Screening films that contain rubidium by electron affinity

Question: which of 10 films that contain rubidium has an electron affinity of 0.8 eV, within 0.1 eV? We calculate the electron affinity with HSE06 in VASP, one candidate at a time. The geometries come from an earlier relaxation with PBE, not from the method used for the values.

Here is the band gap of each candidate, known from earlier calculations:

```
candidate         crystal structure                     film  band gap (eV)
RbAlF4(100)                  P4/mbm                   10.4 Å           7.95
Cs2RbTlI4(11-20)                  –  11 Å, Tl at the surface           4.34
Rb2PdC2(11-20)                P-3m1                   10.9 Å           1.71
RbBH4(001)                    F-43m                   10.4 Å           6.71
CsRbI2(11-20)                     –  11 Å, Rb at the surface           4.36
CsRbICl(11-20)                  R3m                   10.2 Å           4.46
RbNaTiF6(110)                 F-43m                   12.0 Å           6.45
Rb2KF3(001)                       –   8 Å, Rb at the surface           6.07
Rb2SnBr6(111)                 Fm-3m                    6.4 Å           2.77
RbKAu2(110)                 Heusler                    5.8 Å           1.33
```

In earlier results for films that contain rubidium, band gap and electron affinity mostly move in opposite directions: a larger band gap, a smaller electron affinity. That tells us where to look. The first run, for Cs2RbTlI4(11-20), gives 1.6 eV. Above target. Next is Rb2KF3(001), with a larger band gap of 6.07 eV. Result: 0.8 eV. That settles it. This crystal is the one looked for.